Search among crystals of three elements for a target formation energy

Aim: among 13 crystals of three elements, find one with a formation energy of -0.6550 eV/atom (tolerance 0.1000 eV/atom). Each candidate is calculated in turn with PBEsol, using VASP 6.6.1. From previous calculations, the mean nearest-neighbour distance of each candidate is as follows.

\begin{tabular}{lrr}
\hline
candidate & structure & mean nearest-neighbour distance (Å) \\
\hline
AlCuPt & half-Heusler & 2.4636 \\
Ga8As5P3 & P2 & 2.3917 \\
ZrHf4O10 & C2/m & 2.1693 \\
Ga7As6P & R3m & 2.4281 \\
HfMoS5 & Pmn2\_1 & 2.3099 \\
Mg4Te3S & Pm-3m & 2.8791 \\
AlSi2O6 & C222 & 1.6260 \\
TaNbB2 & P4/mmm & 2.2838 \\
Fe3Co2Ni3 & Pm & 2.4371 \\
In4BiSb3 & Cm & 2.8325 \\
LiFeSe2 & R-3m & 2.4751 \\
Zr3Hf3O2 & C2 & 2.2287 \\
MnFe2Ni3 & Pmmm & 2.4508 \\
\hline
\end{tabular}

In earlier results for crystals of three elements, a higher formation energy was mostly found together with a larger mean nearest-neighbour distance. This steers the choice.

For MnFe2Ni3, taken first, the calculated formation energy is -0.0063 eV/atom. Since the last result is too high, tried TaNbB2 (a smaller mean nearest-neighbour distance, 2.2838 Å) and got -0.6571 eV/atom. Match found: this is the crystal that was looked for. Search closed.